# The Debye temperature of crystals that contain tin and the search for a target value

In this section I try to find which of 12 crystals that contain tin has a Debye temperature of 392 K to within 20 K, calculating the Debye temperature of one candidate after another with PET-OMat-S in UPET 0.3.1.

The table below gives the mean nearest-neighbour distance for each candidate, taken from earlier calculations.

```
candidate            mean nearest-neighbour distance (Å)
Li6CoSn2 (P-62m)                                   2.767
InSn3 (I4/mmm)                                     3.325
Si4Ge3Sn (P-43m)                                   2.463
GdYPt2Sn2 (R3m)                                    2.879
Ru3Sn2 (R-3m)                                      2.736
Si4Ge7Sn3 (R3m)                                    2.485
TiMnCo4Sn2 (P4/nmm)                                2.608
Si4SnC5 (Cm)                                       1.914
Si4Ge2SnC3 (I-4m2)                                 2.084
Mg2GeSnN4 (Pc)                                     1.985
Si3Sn4Pb (Pmm2)                                    2.640
NaLaSn2S6 (P4/mmm)                                 2.718
```

Among crystals that contain tin, previous results suggest that when the mean nearest-neighbour distance is larger, the Debye temperature is mostly lower, so this relation was used to select candidates. Starting with Si3Sn4Pb, the Debye temperature comes out as 211 K. As this is too low, a crystal with a smaller mean nearest-neighbour distance was needed, so Si4Ge7Sn3 (mean nearest-neighbour distance of 2.485 Å) came next and gave 315 K. A linear estimate from the last two results places the target near a mean nearest-neighbour distance of 2.370 Å. Among the candidates left, Si4Ge3Sn is closest at 2.463 Å, and its result is 391 K. That is within the tolerance, which identifies this crystal as the one being searched for.